### Search over strain along [010] under uniaxial stress for a chosen transverse strain of MoP2 (C2/m)

Which strain along [010] under uniaxial stress brings the transverse strain of MoP2 (C2/m) to 0.190 %, give or take 0.030 %? The answer comes from LDA calculations in SIESTA. No values are stored for settings other than -2, -1, +1 and +2 %.

At +1 %, the starting run gives −0.158 %. It is known that a crystal that is stretched in one direction usually shrinks across it. With the current value too low, the next setting is −1 %, and it gives 0.177 %. With the target of 0.190 % met within the tolerance, the search ends.